At which pressure does the volume per atom of Sn2TeS (P4/mmm) reach 28.97 Å³, within 0.06 Å³? To answer this, calculations with PBE in VASP are run at several settings. The calculations, however, can only be carried out at 0, 0.5, 1 and 2 GPa, and at no other settings.

The search opens with a run at 0 GPa, and the result is 29.27 Å³. The result up to this point is too high. It is known that pressure lowers the volume per atom, so the setting has to be shifted accordingly, and with 1 GPa the calculation gives 28.66 Å³. A straight line through the last two runs reaches the target at about 0.49 GPa. The nearest available setting is 0.5 GPa, and there the result is 28.96 Å³. This meets the target of 28.97 Å³ within the tolerance, and so the search is finished.

For reference, every run discussed so far is collected in the following table, in the order in which it was carried out.

```
pressure (GPa)  volume per atom (Å³)
0                              29.27
1                              28.66
0.5                            28.96
```